A screen of crystals of space group Fm-3m by density

The target is a density of 4.95 g/cm³, within 0.50 g/cm³. There are 15 crystals of space group Fm-3m to choose from. Candidates are calculated one by one, using PBE in VASP.

Each candidate comes with a known mean atomic mass. The values are listed here.

```
candidate  mean atomic mass (u)
BaBe3                        41
Ti7W                         65
HfCl7                        53
Y3V                          79
W3Si                        145
Lu3Au                       180
Ag                          108
GaS3                         41
Nb3Ag                        97
Rb3Sn                        94
Ta3Cr                       149
Zn                           65
KS7                          33
ScW3                        149
RuSi6                        39
```

For crystals of space group Fm-3m, earlier results link two properties. When the mean atomic mass is higher, the density is mostly higher. The search follows this trend.

KS7 is calculated first. The result is 3.07 g/cm³.

This lies below the target. A higher mean atomic mass should help. HfCl7 is taken next, with a mean atomic mass of 53 u. The result is 4.53 g/cm³.

The value lies within the tolerance. The crystal we wanted has been found.